To find which of 15 crystals of space group R3m that contain oxygen has a maximum zone-centre phonon frequency without LO shift of 296.97 cm⁻¹ within 20.00 cm⁻¹, calculations with r2SCAN in the unnamed plane-wave code were carried out candidate by candidate. The following table gives the volume per atom of the candidates, taken from earlier calculations.

```
candidate	volume per atom (Å³)
HgO	17.31
BaMgTi2O6	12.53
GaInCdO4	12.73
KNaNb2O6	12.73
MgO	11.83
InGaZnO4	11.64
GaInGeO4	13.24
VGa3O7	11.87
ZnO	11.81
Mn3PO7	11.57
AlGaCO	12.00
Y2O3	15.18
CdO	16.29
In2O3	13.42
HfPbO3	14.40
```

The selection was guided by earlier results for crystals of space group R3m that contain oxygen, in which a larger volume per atom is mostly accompanied by a lower maximum zone-centre phonon frequency without LO shift. First, ZnO was calculated, yielding a maximum zone-centre phonon frequency without LO shift of 557.77 cm⁻¹. As the value exceeded the target, HfPbO3, whose volume per atom is larger at 14.40 Å³, was calculated next and gave 572.50 cm⁻¹. The calculation for HfPbO3 contradicted the rule of thumb by moving away from the target. Other factors besides the volume per atom are therefore involved, and the search was continued. As the value exceeded the target, HgO, whose volume per atom is larger at 17.31 Å³, was calculated next and gave 286.60 cm⁻¹. This crystal is thus the one that was looked for, and no further candidates were calculated.